Among 8 point defects in crystals that contain copper, we calculate the maximum gap near the Fermi level of one candidate at a time with r2SCAN+SOC in the unnamed plane-wave code, looking for one within 0.008 eV of 0.541 eV. Previous calculations provide a starting point: the change in volume per atom of each candidate, shown here.

```
candidate   crystal structure                      defect  change in volume (%)
Cu2HgGeS4              Pmn2_1  In-doped, cell of 32 atoms                  1.78
Cu2ZnSnS4                 I-4  Bi-doped, cell of 40 atoms                  4.12
CdCu2GeS4              Pmn2_1  Ga-doped, cell of 32 atoms                  0.09
GaCuO2                 Pna2_1                      25% Al                 -1.65
GaCuSe2                 I-42d                      25% Cd                  6.90
CuAg2PSe4                 I-4  As-doped, cell of 40 atoms                  0.87
Cu2ZnSnSe4              I-42m  Ga-doped, cell of 40 atoms                  2.00
CuInS2                  I-42d                      25% Ga                 -3.14
```

Earlier results for point defects in crystals that contain copper offer a useful guide: those with a larger change in volume per atom mostly have a smaller maximum gap near the Fermi level.

Our first calculation, for GaCuSe2 with 25% Cd, gives 0.227 eV.

Since the value falls short, we look for a smaller change in volume per atom and choose Ga-doped Cu2ZnSnSe4, with 2.00 %. Its result is 0.341 eV.

That falls short of the target, which points to a smaller change in volume per atom. The choice is GaCuO2 with 25% Al, with a change in volume per atom of -1.65 %, and it comes out at 0.393 eV.

The result is below the target, so we turn to a crystal with a smaller change in volume per atom, namely CuInS2 with 25% Ga (-3.14 %), which gives 0.536 eV.

This is the crystal we were looking for.